# Search over pressure for a target lattice parameter c in ZrC (NiAs type)

We have been determining, by calculation with PBE in CP2K, which pressure gives ZrC (NiAs type) a lattice parameter c of 5.1893 Å to within 0.0060 Å. The calculations could only be carried out at 0, 5, 10 and 15 GPa, so the answer has to be read from these settings.

Our starting point was 0 GPa, where the calculation gave 5.3118 Å. Since pressure usually shortens the lattice parameters, and the value found so far was too high, the search shifted to 5 GPa, where the result was 5.2682 Å. A linear estimate from the latest two points places the target at roughly 14.0 GPa, and the run at the nearest setting, 15 GPa, returned 5.1917 Å. Since this is within the tolerance, the search was complete.

All of the runs described above appear in the next table, listed in the sequence in which they were made.

\begin{tabular}{lr}
\hline
pressure (GPa) & c (Å) \\
\hline
0 & 5.3118 \\
5 & 5.2682 \\
15 & 5.1917 \\
\hline
\end{tabular}